Finding the biaxial strain in the (001) plane at which Ba2HfTiO6 (P4/mmm) reaches a set mean nearest-neighbour distance

Goal: the biaxial strain in the (001) plane at which the mean nearest-neighbour distance of Ba2HfTiO6 (P4/mmm) reaches 2.1525 Å, within 0.0009 Å. Calculations use LDA in VASP. The available settings are -0.5, 0, +0.5 and +1 %. No others can be run.

At 0 %, the first calculation gives 2.1589 Å. The value so far is too high. It is known that stretching a crystal usually moves its atoms apart. So the next setting is −0.5 %. It gives 2.1525 Å. This is within the tolerance. The search ends here.